To find out which biaxial strain in the (110) plane brought the Fermi velocity of ScSb (rock salt) to 6.67 ×10⁵ m/s (within 0.01 ×10⁵ m/s), I did a series of calculations in GPAW with PBE. Runs were possible at -1, -0.5, 0, +0.5 and +1 % and at no other settings.

My first run was at 0 %. It gave 6.59 ×10⁵ m/s.

This was too low. With only one result I could not tell which way to move, so the second run was at -1 %, giving 6.67 ×10⁵ m/s. Since that was close enough to 6.67 ×10⁵ m/s, no further runs were needed.